For Fe (I4/mmm), we look for the biaxial strain in the (001) plane that brings the density of states near the Fermi level to 1.336 states/eV per atom, allowing a tolerance of 0.010 states/eV per atom. Each run is a calculation with PBE in GPAW. We should keep in mind that runs can only be made at the following settings: -1, 0, +1 and +2 %.

At 0 %, the starting point, the result is 1.265 states/eV per atom. That is too low, and from one run we cannot tell which way to go. So we try +2 % as well, which gives 1.408 states/eV per atom. If we draw a straight line through the last two points, it meets the target near +1.0 %. We take +1 %, the closest setting we have, and obtain 1.333 states/eV per atom. This result is within the tolerance, so the search is finished.